Using EAM in LAMMPS, we calculated the maximum zone-centre phonon frequency without LO shift of one candidate at a time, looking among 15 crystals of space group P4/mmm that contain palladium for a value of 289.2 cm⁻¹ within 4.0 cm⁻¹. The volume per atom of each candidate was already known from earlier calculations and is listed below.

```json
[
  {"candidate": "FePd6Pt", "volume per atom (Å³)": 14.3},
  {"candidate": "Ag6AuPd", "volume per atom (Å³)": 16.6},
  {"candidate": "Fe2Pd9Pt", "volume per atom (Å³)": 14.2},
  {"candidate": "Fe8Co7Pd", "volume per atom (Å³)": 11.6},
  {"candidate": "Fe2PdPt", "volume per atom (Å³)": 13.0},
  {"candidate": "FeNiPd2", "volume per atom (Å³)": 13.3},
  {"candidate": "Fe2Co2NiPd", "volume per atom (Å³)": 11.9},
  {"candidate": "Fe4Co3Pd", "volume per atom (Å³)": 11.8},
  {"candidate": "FePdPt2", "volume per atom (Å³)": 13.9},
  {"candidate": "Fe3Pd4Pt", "volume per atom (Å³)": 13.6},
  {"candidate": "Fe2CoPd5", "volume per atom (Å³)": 13.7},
  {"candidate": "Co3PdPt2", "volume per atom (Å³)": 13.0},
  {"candidate": "MgAuPd6", "volume per atom (Å³)": 15.7},
  {"candidate": "Ni6PdPt", "volume per atom (Å³)": 11.7},
  {"candidate": "NiPd", "volume per atom (Å³)": 13.1}
]
```

The choice was guided by earlier results for crystals of space group P4/mmm that contain palladium: among them, a larger volume per atom mostly came with a lower maximum zone-centre phonon frequency without LO shift.

Starting with Ag6AuPd, we found a maximum zone-centre phonon frequency without LO shift of 179.5 cm⁻¹. Since the value was below the target, the search moved to a smaller volume per atom with Fe2PdPt, at 13.0 Å³, which gave 247.5 cm⁻¹. The last value fell short of the target, so Fe8Co7Pd, with its smaller volume per atom of 11.6 Å³, was calculated next, giving 287.3 cm⁻¹. This crystal fell within the tolerance, so the search was complete after three runs.